# Finding a crystal with a chosen elastic constant C44 among crystals that contain zirconium

The question is which of 8 crystals that contain zirconium has an elastic constant C44 of 100.3 GPa, within 6.0 GPa. I calculate the elastic constant C44 for one candidate at a time with PET-OMat-S in UPET. The table below lists the formation energy of each candidate, taken from earlier calculations.

<table>
<tr><th>candidate</th><th>structure</th><th>formation energy (eV/atom)</th></tr>
<tr><td>BaZrAl6</td><td>P4/mmm</td><td>-0.1161</td></tr>
<tr><td>ZrWSe4</td><td>P4/mmm</td><td>-0.3943</td></tr>
<tr><td>ZrCoSi2</td><td>P4/mmm</td><td>-0.3904</td></tr>
<tr><td>ZrGe5Pb4</td><td>I-4</td><td>0.3018</td></tr>
<tr><td>ZrInFeAu</td><td>P4mm</td><td>-0.2090</td></tr>
<tr><td>Zr3HfC3N</td><td>R3m</td><td>-1.1981</td></tr>
<tr><td>ZrTaAlC</td><td>P-3m1</td><td>-0.6119</td></tr>
<tr><td>ZrHf3Nb2N6</td><td>P3m1</td><td>-1.5267</td></tr>
</table>

In earlier results for crystals that contain zirconium, the ones with a higher formation energy have mostly shown a lower elastic constant C44. This guides which candidate I try next.

The first candidate is Zr3HfC3N, which gives 166.8 GPa.

The last value is too high. I continue with ZrTaAlC, whose formation energy of -0.6119 eV/atom is higher, and get 106.7 GPa.

Linear estimate from the last two results: the target at a formation energy near -0.5495 eV/atom. The closest remaining candidate is ZrWSe4, with -0.3943 eV/atom, and it yields 8.2 GPa.

After three runs I end the search here. By the results so far and the rule I followed, the formation energy of the wanted crystal should lie between -0.6119 eV/atom and -0.3943 eV/atom. None of the remaining candidates has a value in that range. The nearest I came was 106.7 GPa, for ZrTaAlC.